SiO2 (P3_221): share of Si replaced by Ti required for a target maximum zone-centre vibration frequency

Search over the share of Si replaced by Ti for SiO2 (P3_221), target maximum zone-centre vibration frequency 1047.4 cm⁻¹, tolerance 8.0 cm⁻¹. Method PBEsol, program VASP 6.6.1. The calculations can be done at 0, 33.3, 66.7 and 100 % and at no other settings.

Starting at 100 %, the result is 975.1 cm⁻¹. The starting setting was the end of the available range, and its value was too low. The search can move in one direction only. Next: 33.3 %, giving 1092.7 cm⁻¹. From a linear estimate through the last two points, the target lies at about 59 %. The nearest setting available is 66.7 %, which gives 1047.8 cm⁻¹. The target was 1047.4 cm⁻¹, and this result is within tolerance. Done.

All runs described above are listed below in the order they were made.

```
share replaced (%),max. vibration at Γ (cm⁻¹)
100,975.1
33.3,1092.7
66.7,1047.8
```